The biaxial strain in the (0001) plane at which Pt (hcp) reaches a given volume per atom

For Pt (hcp), the volume per atom should be 15.944 Å³, within 0.020 Å³. Which biaxial strain in the (0001) plane gives this? PBE calculations in GPAW are used to find out. Runs are possible only at 0, +1.5, +3 and +4.5 %.

At +4.5 %, the first run gives 16.243 Å³. The current value is too high. Physics tells us that stretching a crystal usually gives it more volume. This points to +3 %, which gives 16.120 Å³. From the last two runs, a straight line puts the target at about +0.9 %. The nearest setting is +1.5 %. There we get 15.952 Å³. The value lies within the tolerance, so we stop.